Target: a change in volume per atom of −3.264 % for AlBSbN (Pmm2), within 0.400 %. Setting varied: pressure. Method: PET-MAD-S 1.6 in UPET. Values are available at 3, 6, 9 and 12 GPa. Other settings have no entries.

The search begins at 12 GPa, with a result of −10.564 %.

At the end setting of the first run, the value was too low. So the search can only move one way. 6 GPa comes next, with a result of −5.849 %.

A straight line through the last two runs reaches the target at about 2.7 GPa. The nearest available setting is 3 GPa. It gives −3.144 %.

The target is met within the tolerance. The search ends after three runs.